**Finding the pressure for a set Fermi velocity in LiMg (CsCl type)**

At which pressure does the Fermi velocity of LiMg (CsCl type) come to 9.364 ×10⁵ m/s, within 0.004 ×10⁵ m/s? Calculations with PBE in SIESTA answer this. Only the settings 0, 1.5, 3 and 6 GPa are available for this search.

At 0 GPa, the first calculation gives 9.324 ×10⁵ m/s. The first result, from a setting at the end of the range, lies below the target. The remaining settings all lie on one side, and the search picks 1.5 GPa from them. This run returns 9.346 ×10⁵ m/s.

A straight line through the last two runs reaches the target at about 2.7 GPa. The nearest available setting is 3 GPa, and it gives 9.367 ×10⁵ m/s. The value falls within the tolerance of the target, which ends the search.